### Searching among crystals of space group I-4 for a wanted minimum direct gap

The goal is to find which of 9 crystals of space group I-4 has a minimum direct gap of 0.35 eV, within 0.07 eV. The minimum direct gap is calculated with PBE in GPAW, one candidate at a time. Each candidate has a known mean atomic mass. These values are given below.

```
candidate,mean atomic mass (u)
Li2ZnSnS4,40.78
AlGa4As5,68.05
Ga2HgTe4,121.49
SiC5N8,14.30
Mg4NbInO8,30.92
Ag2SnPbSe4,107.19
AlGaAu2S4,77.36
CrAgMoBiO8,49.40
LiIn2CuSe4,77.00
```

Among crystals of space group I-4, a higher mean atomic mass mostly goes with a smaller minimum direct gap. This is known from earlier results. It helps us choose the next candidate.

I started with SiC5N8. The calculation gives 1.17 eV. The value lies above the target. A crystal with a higher mean atomic mass is therefore next. This is CrAgMoBiO8, at 49.40 u. The result is 1.47 eV. For CrAgMoBiO8, the value went further from the target. This does not fit the rule of thumb. The mean atomic mass alone does not decide the result. I continued the search. Since the value is too high, the search moves to a higher mean atomic mass. The next candidate is AlGaAu2S4, with 77.36 u. It gives 0.32 eV. The target of 0.35 eV is met within the tolerance. The search over crystals took three runs.